Which of these 8 crystals of space group I4mm that contain chlorine has a minimum direct gap of 1.74 eV, within 0.10 eV? The minimum direct gap is calculated with PBE in VASP, one candidate at a time. From earlier calculations, the candidates have the following values of formation energy:

| candidate | formation energy (eV/atom) |
|---|---|
| Cs2InBiBrCl5 | −1.4212 |
| Cs2SnI5Cl | −1.1271 |
| La3LuCl4O4 | −3.1223 |
| La3ScCl4O4 | −3.0913 |
| La3BiCl4O4 | −2.7148 |
| La3YCl4O4 | −3.1613 |
| Li3AgBrCl3 | −1.4249 |
| Cs2SnICl5 | −1.4611 |

Among crystals of space group I4mm that contain chlorine, a higher formation energy has mostly gone with a smaller minimum direct gap in earlier results, and the search uses that as a guide.

1. The search begins with Cs2InBiBrCl5, at 1.42 eV.
2. Since that is too low, we pick Cs2SnICl5, whose formation energy is lower at −1.4611 eV/atom. Its result is 1.69 eV.

That matches the target of 1.74 eV, so the search ends here.